### A search of crystals of space group Amm2 for a specified effective hole mass

Which of 14 crystals of space group Amm2 has an effective hole mass of 3.2 mₑ, within 0.1 mₑ? We calculated the effective hole mass with PBE+D3(BJ) in VASP 6.6.1, one candidate at a time.

For each candidate, the band gap is already available from earlier calculations and is given in the table below.

```
candidate,band gap (eV)
Sb2Br5Cl,2.83
Ga2B4P3N3,0.68
ScB7N8,1.50
Al2GaBN4,1.83
Al2B4PN5,0.98
Al4SbAs2P,0.69
MgPbO2,0.71
Al2B4AsN5,0.83
ZnSn3O4,0.75
Al2B4P3N3,0.43
NaGa2AgBr8,2.72
MgGeO2,0.98
MgCd3Se2S2,1.19
MgSnO2,0.57
```

The choice of candidates was guided by earlier results for crystals of space group Amm2, in which a larger band gap mostly goes with a larger effective hole mass.

1. For MgSnO2, the first candidate, the calculation yields 0.6 mₑ.
2. With the value below the target, the search moved to Al2GaBN4, a crystal with a larger band gap (1.83 eV), which gives 2.0 mₑ.
3. Since the result is too low, NaGa2AgBr8, whose band gap is larger at 2.72 eV, was calculated next, giving 3.1 mₑ.

With the tolerance met, this crystal is identified as the one sought.